Among 8 crystals that contain silicon, we search for one with a formation energy of -0.681 eV/atom within 0.020 eV/atom, calculating each candidate separately with WC in Quantum ESPRESSO. Earlier calculations provide the volume per atom of each candidate, as listed below.

| candidate | structure | volume per atom (Å³) |
|---|---|---|
| CoSi | P2_13 | 10.6 |
| TiVSi | P4/nmm | 14.0 |
| Ta3SiGe4 | P-43m | 23.8 |
| TiMoSi4 | P4/mmm | 13.7 |
| TiSiC2 | R3m | 11.6 |
| TiRuSi2 | P4/mmm | 13.4 |
| SiGe | P-6m2 | 21.3 |
| CoSi2 | fluorite | 12.6 |

Earlier results for crystals that contain silicon show that those with a larger volume per atom mostly have a higher formation energy. This was used to guide the choice of the next candidate.

Starting with TiVSi, the calculated formation energy is -0.426 eV/atom. The value lies above the target. The next candidate, TiSiC2, has a smaller volume per atom of 11.6 Å³ and gives -0.108 eV/atom. Contrary to the rule of thumb, the result for TiSiC2 is further from the target. This means the volume per atom is not all that counts, and another candidate is needed. Since the value is too high, the next candidate is CoSi, with a smaller volume per atom of 10.6 Å³. Its result is -0.668 eV/atom. This crystal is therefore the one the search was looking for.